### What biaxial strain in the (0001) plane gives Na3LiS4 (P-3m1) the in-plane stress we are after

You wanted to know what biaxial strain in the (0001) plane brings the in-plane stress of Na3LiS4 (P-3m1) to -1.062 GPa, give or take 0.200 GPa. I ran SevenNet-l3i5+D3(BJ) calculations in SevenNet 0.13.0 to find out. We can run at -2.4, -1.2, +1.2 and +2.4 %, but not at anything in between or beyond those.

A first calculation at +2.4 % came out at 1.523 GPa. So far the value had come out too high. As more stretching needs more tensile stress, the sensible next step was +1.2 %, and that run gave 0.822 GPa. A straight line through the last two runs reaches the target at about -2.0 %. The nearest available setting is -2.4 %, which gave -2.076 GPa. A linear estimate from the last two points puts the target at roughly -1.1 %, so the next run was at -1.2 %, the closest available setting, giving -0.963 GPa. That falls within the tolerance, so no further runs were needed.